At what share of Zn replaced by Be does the maximum zone-centre vibration frequency of ZnSe (zinc blende) reach 457.7 cm⁻¹, within 20.0 cm⁻¹? We answer this with PBEsol calculations in VASP. Runs are limited to 0, 25, 50, 75 and 100 %, and no intermediate settings are available.

A first calculation is made at 75 % and gives 555.1 cm⁻¹.

This is too high, and a single run does not show which way to go, so a second run is made at 100 %. It gives 610.3 cm⁻¹.

A straight line through the last two runs reaches the target at about 31 %. The nearest available setting is 25 %, which gives 462.2 cm⁻¹.

This lies within the tolerance, and the search is complete after three runs in total.